# The volume per atom of Li2FeOsN6 (R-3) as a function of pressure

This search seeks the pressure for which Li2FeOsN6 (R-3) has a volume per atom of 9.794 Å³, with a tolerance of 0.050 Å³. Each run is a MACE-MPA-0 calculation performed in MACE 0.3.16. Within this study, a crystal can be evaluated at 0, 4, 8 and 16 GPa only.

A first calculation is made at 8 GPa and returns 9.149 Å³. The result up to this point is too low. Given that pressure lowers the volume per atom, the setting 0 GPa is examined next. It gives 9.813 Å³. This is within the tolerance around the target, and no further runs are needed. The search required two runs in total. Exactly 9.794 Å³ would, by interpolation between the runs, correspond to a setting of about 0.23 GPa.